Searching among crystals that contain platinum for a crystal with a chosen density

This search looks among 15 crystals that contain platinum for a density of 14.0 g/cm³ within 0.3 g/cm³. Each candidate is calculated in turn with PBEsol in SIESTA.

Below, each candidate is listed with its known mean atomic mass.

```
candidate,structure,mean atomic mass (u)
LiPt5,P6/mmm,163.7
Fe2CoPt,I4/mmm,91.4
SrTiGa2Pt2,Imm2,110.8
AuPt,P4/mmm,196.0
Al4NiPtRu2,P4/mmm,70.5
PtRu,P4/mmm,148.1
AlPt,R-3m,111.0
Al2CuPt3,P4/mmm,117.1
VPt,Pmma,123.0
PtS,rock salt,113.6
PtRh3,I4/mmm,126.0
Hf2NiPtGe2,P-4m2,126.0
FePt,R-3m,125.5
CoPtSe2,R-3m,103.0
MnCoPtRu,P4mm,102.5
```

Earlier results for crystals that contain platinum show that those with a higher mean atomic mass mostly have a higher density. This guides the choice among the candidates.

The search begins with PtRh3, which gives 15.1 g/cm³. Since the result is too high, Al2CuPt3 is chosen next for its lower mean atomic mass of 117.1 u, and it gives 14.0 g/cm³. This crystal is the one that was looked for, and the search ends here.